Finding the strain along [010] under uniaxial stress that gives TiMo (Cmmm) a chosen density of states near the Fermi level

We want to know the strain along [010] under uniaxial stress at which TiMo (Cmmm) has a density of states near the Fermi level of 1.272 states/eV per atom, to within 0.004 states/eV per atom. The runs below were done with PBE in CP2K. Keep in mind that runs exist for -2.4, -1.6, -0.8 and 0 % only.

The search begins with a run at −1.6 %. The result is 1.243 states/eV per atom.

Too low. Since one point says nothing about the direction, we make a second run at −0.8 %, which gives 1.214 states/eV per atom.

A linear estimate from the last two runs puts the target near −2.40 %. We use the closest available setting, −2.4 %, and get 1.271 states/eV per atom.

This meets the target within the tolerance. In total the search took three runs.